For MgO (rock salt), the goal is a minimum direct gap of 5.37 eV within 0.01 eV, and r2SCAN calculations in Quantum ESPRESSO are used to find the biaxial strain in the (001) plane that achieves it. All structures had previously been relaxed with PBE, a different method from the one used for the properties. Runs were possible at -2.4, -1.6, -0.8 and 0 % and at no other settings, which limits the question to these points.

At 0 %, the initial run gives 5.29 eV. With the first run at a limit of the range and its value too low, the search could move in one direction only. It turned next to -1.6 %, and the result was 5.46 eV.

A linear estimate from the last two runs points to about -0.75 %, so we run at -0.8 %, the closest available setting, and obtain 5.37 eV. The result falls within the tolerance, which ends the search after three runs.